The question is which strain along [001] under uniaxial stress gives WMo (Cmmm) a volume per atom of 15.60 Å³, to within 0.01 Å³, and it is answered by PBEsol calculations in GPAW 26.7.0. Calculations are available only at 0, +0.5, +1 and +1.5 %, so the answer has to be chosen from among these settings.

A first calculation at +1 % yields 15.57 Å³.
The result up to now is too low. It is known that stretching a crystal usually gives it more volume, so the setting should be changed in that sense, and we therefore try +1.5 %, obtaining 15.60 Å³.
The result agrees with 15.60 Å³ to within the tolerance, and no further runs are needed.